Finding the biaxial strain in the (001) plane that gives W4Se7S (Pm) a chosen minimum direct gap

We want the minimum direct gap of W4Se7S (Pm) to come to 1.423 eV, within 0.009 eV, and ask which biaxial strain in the (001) plane achieves this. The answer comes from GFN1-xTB calculations in tblite 0.8.0. We can carry out runs at -1, -0.5, 0, +0.5 and +1 % and at no other settings.

We begin at 0 % and obtain 1.519 eV. We are above the target, and one run cannot show the way. A second run, at -0.5 %, gives 1.474 eV. By a straight-line estimate from the two latest runs, we need about -1.07 %. The closest setting is -1 %, which gives 1.426 eV. This is within the tolerance, and the search ends here after three runs.